Using PBEsol in the unnamed plane-wave code, we look for the strain along [010] under uniaxial stress that brings the uniaxial stress of LaHfNO2 (I2_12_12_1) to -5.98 GPa, with a tolerance of 0.60 GPa. The available settings are limited to -2, -1, +1 and +2 %.

We start at +2 % and get 6.09 GPa.

Our current value is too high, and more stretching needs more tensile stress. The search therefore moves to -1 %, which gives -3.03 GPa.

Drawing a straight line through the last two results, we expect the target near -2.0 %. We take the closest available setting, -2 %, and get -6.01 GPa.

This lies within the tolerance around the target of -5.98 GPa, and the search stops after three runs.